## Finding the share of Ge replaced by Zr that gives Si3Ge3N8 (Pm) a target density

For Si3Ge3N8 (Pm), the share of Ge replaced by Zr giving a density of 4.20 g/cm³ within 0.01 g/cm³ is sought through PET-MAD-S 1.6 calculations in UPET 0.3.1. Within this study, simulations are restricted to 0, 33.3, 66.7 and 100 %.

The first run, at 100 %, gives 4.17 g/cm³.
Here the first setting, taken from one end of the range, gave too low a result. Consequently, the search moves to 33.3 %, which gives 4.23 g/cm³.
From a straight line through the two latest results, the target lies near 67 %. We use 66.7 %, the closest setting, and obtain 4.21 g/cm³.
Since this matches the target of 4.20 g/cm³ within the tolerance, no further runs are needed.